Ionisation energy of films with (001) faces: screening for a target value

Which of 11 films with (001) faces has an ionisation energy of 8.18 eV, within 0.10 eV? The ionisation energy is calculated with HSEsol in the unnamed plane-wave code, one candidate at a time. The crystal structures had been relaxed beforehand with PBEsol.

The band gap of each candidate, taken from earlier calculations, is listed below.

| candidate | crystal structure | film | band gap (eV) |
|---|---|---|---|
| ZrO2(001) | Pnma | 19.4 Å | 5.36 |
| NiWO4(001) | P2/c | 9.8 Å | 3.17 |
| HfTiO4(001) | P-42_1m | 18.5 Å | 4.03 |
| GdNbO4(001) | I4_1/a | 5.5 Å | 5.71 |
| YSc2N3(001) | Immm | 9.8 Å | 0.99 |
| TiO2(001) | – | 7 Å, O at the surface | 2.94 |
| Ti3S2O4(001) | – | 7 Å, S at the surface | 2.00 |
| YbTe(001) | – | 12 Å, Yb at the surface | 1.03 |
| Cs2O(001) | Pnnm | 6.3 Å | 1.08 |
| MgO(001) | rock salt | 12.6 Å | 5.08 |
| Ti3Se2O4(001) | – | 7 Å, Se at the surface | 1.42 |

Previous results show that, for films with (001) faces, the band gaps and ionisation energies mostly rise together: a larger band gap goes with a higher ionisation energy. The choice was made accordingly.

1. For HfTiO4(001), taken first, the ionisation energy is found to be 6.01 eV.
2. Too low. Next is GdNbO4(001), whose band gap is larger (5.71 eV). Result: 8.22 eV.

The crystal sought is therefore this one. No further candidates were examined.